Task: search 15 crystals of space group C2/m for a band gap of 2.4 eV within 0.2 eV, running vdW-DF-cx in SIESTA 5.4.2 for one candidate at a time. All crystal structures had first been relaxed with PBE.

Each candidate's mean atomic mass is available from the start:

```
candidate  mean atomic mass (u)
Al2O3                     20.39
Cu2H                      42.70
AgPS3                     47.00
Y2Si2O7                   31.45
AlInO3                    37.96
NaY2ScS4                  46.75
Si2Ge                     42.93
Sr4VAlO8                  39.74
Sr4NbAlO8                 42.74
ScAlN2                    24.99
In2Si2O7                  36.16
V2H                       34.30
Ta2H                     120.97
ZrGa6W                    86.68
CoPd                      82.68
```

Earlier results for crystals of space group C2/m show mean atomic mass and band gap mostly moving in opposite directions: a higher mean atomic mass, a smaller band gap. The next candidate is chosen accordingly.

The search begins with Y2Si2O7, giving 4.8 eV. This is too high, so a crystal with a higher mean atomic mass comes next: CoPd, with a mean atomic mass of 82.68 u. It gives 0.0 eV. The last two results, on a straight line, meet the target at a mean atomic mass of about 57.07 u. Nearest among those left: AgPS3, 47.00 u, giving 1.3 eV. Since the value is too low, In2Si2O7 follows, its mean atomic mass being lower at 36.16 u. It yields 2.5 eV. The search ends here: this crystal is the one sought, after four runs.